Runs with PBE in CP2K are used to find the pressure at which the density of TiRuS4 (Cmmm) equals 4.17 g/cm³ within 0.02 g/cm³. Calculations are available only at the following settings: 0, 2.5, 5, 7.5 and 10 GPa.

The search begins at 10 GPa, with a result of 4.44 g/cm³. So far the result is too high. It is known that pressure raises the density. The search therefore continues with 5 GPa and obtains 4.29 g/cm³. From the last two runs, a linear estimate gives about 1.0 GPa. The closest available setting, 0 GPa, yields 4.11 g/cm³. The last two runs, joined by a straight line, point to about 1.7 GPa. The run at 2.5 GPa, the nearest setting, gives 4.20 g/cm³. Neither 0 GPa nor 2.5 GPa gives a result within the tolerance, although the target of 4.17 g/cm³ falls between them and no setting lies in between. Of the two, 2.5 GPa comes closer, with 4.20 g/cm³. A straight line through both results meets the target at roughly 1.7 GPa.